# Finding the strain along [001] under uniaxial stress that gives SiC (zinc blende) a set volume per atom

The strain along [001] under uniaxial stress is sought at which the volume per atom of SiC (zinc blende) comes to 10.530 Å³ (tolerance 0.008 Å³). Method: PBEsol in SIESTA 5.4.2. The available settings are -1, 0, +1 and +2 %, and no others.

A first run at 0 % yields 10.475 Å³. Value too low. Since stretching a crystal usually gives it more volume, next: +2 %, giving 10.579 Å³. The last two runs, joined by a straight line, point to about +1.1 %. At +1 %, the closest available, the result is 10.526 Å³. The target of 10.530 Å³ is met within the tolerance, and the search stops here.

The table below gathers these runs in sequence.

```
strain (%)	volume per atom (Å³)
0	10.475
2	10.579
1	10.526
```